The aim was to find the biaxial strain in the (0001) plane at which the strain normal to the plane of Ca3WO6 (R-3) reached 2.07 %, within 0.20 %. This was determined by calculations with PBEsol in Quantum ESPRESSO 7.5. Only the settings -2, -1, +1 and +2 % were open to calculation.

At +2 %, the starting point, the result was -2.15 %.

The result up to this point was too low. Because a crystal that is stretched in a plane usually gets thinner across it, the setting was changed to -1 %. This gave 1.08 %.

The straight line through the two most recent results crossed the target near -1.9 %. At -2 %, the nearest available setting, the result was 2.14 %.

This met the tolerance, and the search stopped after three runs.